Which of 12 crystals that contain titanium has an elastic constant C33 of 179 GPa, within 20 GPa? To find out, the elastic constant C33 is calculated for one candidate at a time with PBEsol in the unnamed plane-wave code. From earlier calculations, we know the formation energy of each candidate. The values are collected in the table below.

| candidate | formation energy (eV/atom) |
|---|---|
| Ti3Al2W (P4/mmm) | -0.311 |
| ZrHfTi2N4 (P4mm) | -1.866 |
| TiRe2 (P6_3/mmc) | -0.183 |
| HfTi2N3 (P-3m1) | -1.882 |
| TiNiSi4 (R-3m) | -0.426 |
| TiNbN2 (P4/nmm) | -1.544 |
| TiTa3Ru2 (P4/mmm) | -0.270 |
| TiTaMoP3 (P3m1) | -0.982 |
| TiAlIr (I4mm) | -0.726 |
| Ti2In (P6_3/mmc) | -0.160 |
| Ba2TiMnSe6 (P-3m1) | -1.319 |
| HfTiN2 (R3m) | -1.522 |

The choice of candidates is guided by what earlier results show for crystals that contain titanium, namely that those with a higher formation energy mostly have a lower elastic constant C33. Taking HfTi2N3 first, we obtain 490 GPa. Being above the target, the result points toward a higher formation energy, so we calculate TiAlIr (-0.726 eV/atom) and find 186 GPa. Because this result meets the target of 179 GPa within the tolerance, this crystal is the one the search was after.